**Biaxial strain in the (001) plane as a control on the volume per atom of Ru2SiGe (P2_1)**

The study seeks the biaxial strain in the (001) plane at which Ru2SiGe (P2_1) has a volume per atom of 13.261 Å³, within 0.010 Å³. We run PBEsol in Quantum ESPRESSO to find it. Runs are available at -3, -2, -1 and 0 % and at no other setting.

We start at 0 % and obtain 13.479 Å³. With the value too high, the study turns to the side that the physics favours, because stretching a crystal usually gives it more volume. It runs -1 % and obtains 13.369 Å³. The last two runs define a straight line that hits the target at about -2.0 %. We calculate at the nearest available setting, -2 %, which gives 13.268 Å³. The value is close enough to the target, so the search concludes after three runs.